**Search over biaxial strain in the (100) plane for a target mean nearest-neighbour distance of TiSnPb2O6 (Pmm2)**

For TiSnPb2O6 (Pmm2), the biaxial strain in the (100) plane is sought at which the mean nearest-neighbour distance equals 2.0532 Å to within 0.0004 Å. The runs were made in VASP with PBEsol. For this question, results can be obtained at -1, 0, +1 and +2 % only.

A first run was made at +1 %, giving 2.0511 Å.

Because stretching a crystal usually moves its atoms apart, a value that is too low indicates on which side the next setting should lie. The run is therefore made with +2 %. It gives 2.0532 Å. This agrees with the target of 2.0532 Å within the tolerance. The search is therefore completed, after two runs.